This search looks for the pressure that gives AlInAs2 (R3m) a lattice parameter c of 20.225 Å, allowing 0.030 Å. All runs are done in MACE with MACE-MPA-0. For this search, runs are limited to 0, 2, 4 and 8 GPa.

Run 1 is made at 0 GPa. Result: 20.598 Å. 4 GPa is chosen next because the value so far is too high and pressure usually shortens the lattice parameters. It gives 20.240 Å. The result matches 20.225 Å within the tolerance. The search ends here.